In this exercise, we search 13 crystals that contain lead for one with a mean nearest-neighbour distance of 2.917 Å, to within 0.040 Å. Each candidate is calculated separately with MACE-MPA-0 in MACE. For every candidate, the mean atomic mass is known in advance. Here are the values:

| candidate | structure | mean atomic mass (u) |
|---|---|---|
| Zn5PbTe5Se | P3m1 | 104.26 |
| InPbSe2 | P4/mmm | 119.99 |
| Si2Ge3SnPbC | Pm | 76.50 |
| ScTaPb2O6 | Imm2 | 73.63 |
| CuPbO2 | P4/mmm | 75.69 |
| BaHf2PbO6 | P4/mmm | 79.75 |
| SnPbTeS | Pmm2 | 121.39 |
| SrTiSnPbO6 | F-43m | 55.74 |
| YPbPTe | P4/mmm | 113.67 |
| CdPb3Te4 | P4/mmm | 155.55 |
| InPb2SbO6 | P4/mmm | 74.70 |
| HfNbPb2O6 | Fm-3m | 78.18 |
| Ti3SnPb2O9 | P4/mmm | 54.71 |

To choose the next candidate, we use a trend seen in earlier results for crystals that contain lead: those with a higher mean atomic mass mostly have a larger mean nearest-neighbour distance. Our first run is for HfNbPb2O6, which gives 2.226 Å. Too low. Next is SnPbTeS, whose mean atomic mass is higher, at 121.39 u. Its result is 2.944 Å. We are within the tolerance now, so the search stops here with this crystal after two runs.